Finding the pressure that gives YNi2B2C (I4/mmm) the wanted lattice parameter a

At what pressure does the lattice parameter a of YNi2B2C (I4/mmm) come to 3.509 Å, within 0.003 Å? This is settled by calculations with VASP 6.6.1 using PBE. In practice this question can only be addressed at 0, 3, 6 and 9 GPa, since these are the only settings at which runs are possible.

A calculation at 0 GPa provides the starting value of 3.545 Å.

The result so far was too high, and since pressure usually shortens the lattice parameters, the next run used 6 GPa, which gave 3.510 Å. The result is therefore close enough to the target, and the search concluded after two runs.